Our target is a density of 6.524 g/cm³ for V (bcc), within 0.010 g/cm³. We vary the share of V replaced by Zr and calculate each setting with SevenNet-0 in SevenNet 0.13.0. The answer has to come from a fixed set of settings, because runs are possible only at 0, 25, 50, 75 and 100 %.

We start with 100 % and obtain 6.567 g/cm³. Our first choice is the setting at one end of the range, and the result is too high. Only one side is left to search. We continue with 75 %, which gives 6.520 g/cm³. We are now within the tolerance, so no further run is needed. The search takes two runs in total. Interpolating between the runs, we would reach exactly 6.524 g/cm³ at about 77.1 %.